**Selecting from films that contain selenium by electron affinity**

Using PBE in CP2K, we calculate the electron affinity of 11 films that contain selenium one by one until a value of 4.3 eV, within 0.1 eV, is found. For each candidate, the band gap from earlier calculations is given in the table below.

```
candidate	crystal structure	film	band gap (eV)
CdHgSeS(11-20)	R3m	6.5 Å	1.27
Zn6Se5S(010)	Cm	6.0 Å	2.04
LuYSe2F2(11-20)	R-3m	6.1 Å	1.90
Zn5Te2SeS2(010)	Imm2	4.1 Å	1.76
GeSnTeSe(11-20)	R3m	4.2 Å	1.00
Ca3Mo3Se4O8(001)	–	8 Å, Se at the surface	0.75
BaSeS(010)	Cc	7.4 Å	0.98
Zn5TeSe2S2(11-20)	R3m	4.0 Å	2.72
Cd2HgTe2Se(100)	I-4m2	9.2 Å	0.91
HgSe(110)	zinc blende	8.9 Å	0.61
ZrSe2(100)	Pca2_1	13.3 Å	0.88
```

The choice of the next candidate follows a tendency seen in earlier results for films that contain selenium, where a larger band gap mostly goes with a smaller electron affinity.

The search begins with LuYSe2F2(11-20). Its electron affinity is 2.9 eV. The value falls short of the target, so we turn to a smaller band gap and calculate HgSe(110) (0.61 eV), which yields 4.7 eV. A straight line through the last two results puts the target at a band gap of about 0.90 eV. Of the crystals left, Cd2HgTe2Se(100) comes nearest, with 0.91 eV, and gives 4.3 eV. This crystal is therefore the one that was sought, and the search ends after three runs.